### SiGe5N8 (Pm): biaxial strain in the (001) plane required for a specified mean nearest-neighbour distance

The task is to find the biaxial strain in the (001) plane at which the mean nearest-neighbour distance of SiGe5N8 (Pm) reaches 1.831 Å, within 0.001 Å. Each run is a PET-OMat-S calculation in UPET. Only the settings -0.8, 0, +0.8 and +1.6 % are supported for runs.

The initial run is made at 0 % and gives 1.819 Å.

+1.6 % is chosen next because the value is too low and stretching a crystal usually moves its atoms apart. The calculation returns 1.830 Å.

The target of 1.831 Å is met within the tolerance after two runs.